# Finding the biaxial strain in the (100) plane at which Ti5CoSb2 (I4/mcm) reaches a target density

For Ti5CoSb2 (I4/mcm), the aim is to find the biaxial strain in the (100) plane at which the density comes to 6.626 g/cm³, within 0.020 g/cm³, using PBE calculations in the unnamed plane-wave code. Within this work, runs are possible at -3, -1.5, 0, +1.5 and +3 % and at no other settings.

The first run, at 0 %, gives 6.463 g/cm³. It is known that stretching a crystal usually lowers its density. With the present value too low, the next run therefore uses -3 %, which yields 6.691 g/cm³.

According to a linear estimate from the last two runs, the target lies near -2.1 %. The closest available setting, -1.5 %, gives 6.579 g/cm³. No setting reaches the target. The neighbouring settings -3 % and -1.5 % give results on either side of 6.626 g/cm³, but neither lies within the tolerance. The closer of the two is -1.5 %, with 6.579 g/cm³. A straight line between the two results reaches the target at about -2.1 %.

All of the runs described so far are summarised below, in the sequence in which they were performed.

```
strain (%)  density (g/cm³)
0                     6.463
-3                    6.691
-1.5                  6.579
```